## Sulfur-doped crystals with a target substitution energy: a computational search

To identify which of 12 sulfur-doped crystals has a substitution energy of 1.89 eV within 0.10 eV, we compute the substitution energy of individual candidates sequentially with r2SCAN+rVV10 in the unnamed plane-wave code. The following table gives the change in volume per atom of the candidates, taken from previous calculations.

| candidate | crystal structure | defect | change in volume (%) |
|---|---|---|---|
| BaAl2O4 | P6_322 | S-doped, cell of 42 atoms | 4.3 |
| RuO2 | Pa-3 | S-doped, cell of 48 atoms | 1.9 |
| W2N3 | P6_3/mmc | S-doped, cell of 40 atoms | 3.0 |
| SrBi2O4 | C2/m | S-doped, cell of 28 atoms | 8.7 |
| MnCN2 | R-3m | S-doped, cell of 32 atoms | 2.5 |
| Ge2Sb2Te5 | P-3m1 | S-doped, cell of 36 atoms | −0.7 |
| GeSe | Pnma | S-doped, cell of 32 atoms | −0.6 |
| CaV2O6 | C2/m | S-doped, cell of 54 atoms | 3.7 |
| GeSb2Te4 | R3m | S-doped, cell of 28 atoms | −1.2 |
| GeSe2 | I-42d | S-doped, cell of 48 atoms | −0.4 |
| InSe | R3m | S-doped, cell of 28 atoms | −0.7 |
| CdTe | wurtzite | S-doped, cell of 36 atoms | −1.8 |

For sulfur-doped crystals, prior data suggest that the change in volume per atom and the substitution energy rise together: a larger change in volume per atom mostly coincides with a higher substitution energy. This relation is used to guide the search.

The search starts with S-doped InSe, which gives −0.17 eV. With the result too low, S-doped W2N3 is selected for its larger change in volume per atom (3.0 %). Its calculated value is −1.70 eV. For S-doped W2N3, the value departed from the target against expectation, so the change in volume per atom alone does not determine the outcome. The search proceeds nonetheless. With the result too low, S-doped SrBi2O4 is selected for its larger change in volume per atom (8.7 %). Its calculated value is 1.84 eV. This identifies the crystal sought, and no further candidates need to be examined.